At which biaxial strain in the (0001) plane does the band gap of ScAlIn2O6 (R3) reach 2.542 eV, within 0.020 eV? I answer this with PBEsol calculations in GPAW. Runs are available at -2.4, -1.2, 0, +1.2 and +2.4 % and at no other setting.

The first calculation is at 0 %. It gives 2.866 eV. I am above the target and do not yet know in which direction to go. At +1.2 % I get 2.731 eV.

Drawing a straight line through the last two results, I expect the target near +2.9 %. I run the closest available setting, +2.4 %, and get 2.554 eV. That is close enough to 2.542 eV, and the search ends.